Out of 12 crystals that contain germanium, I looked for one with a band gap of 0.97 eV, within 0.20 eV. Each candidate was calculated in turn using HSE06 in the unnamed plane-wave code. The crystal structures had already been relaxed with PBEsol before these calculations were done.

The mean atomic mass of each candidate is already known and is listed in the table below.

```
candidate   structure  mean atomic mass (u)
MgZnGe2O6          R3                 33.09
GeTe2O6        P2_1/c                 47.09
ZnCu2GeTe4      I-42m                 96.94
Cd2Ge2Sb3P         C2                 95.79
Hf3Ge3N4O6       Amm2                 56.59
ZrGeO4         P4/nbm                 37.98
TiGeO3           P4mm                 33.70
Si5Ge6Sn           Pm                 57.91
GeTe         wurtzite                100.11
Si3Ge5          P-43m                 55.93
MnGe            P2_13                 63.78
Sc2GeTe4        I-4m2                 96.13
```

Earlier results for crystals that contain germanium show that those with a higher mean atomic mass mostly have a smaller band gap, and this was used to guide the choice of candidates. I began with GeTe, which gives 0.59 eV. As this is too low, a crystal with a lower mean atomic mass was needed, and Cd2Ge2Sb3P, at 95.79 u, gives 0.45 eV. The rule of thumb does not work for Cd2Ge2Sb3P, whose result moved away from the target. The mean atomic mass is evidently not the whole story, and the search goes on. Since the result is too low, I moved to MnGe, whose mean atomic mass is lower at 63.78 u, and this gives 0.00 eV. The result for MnGe moved away from the target, against the rule of thumb, so the mean atomic mass is clearly not all that matters. The search continues below. Since the result is too low, I moved to GeTe2O6, whose mean atomic mass is lower at 47.09 u, and this gives 5.08 eV. The last two results give a linear estimate of about 60.59 u for the mean atomic mass. Among those left, Si5Ge6Sn comes nearest at 57.91 u, and its result is 0.79 eV. The result is within the tolerance of the target, which means this is the crystal being looked for. The search took five runs.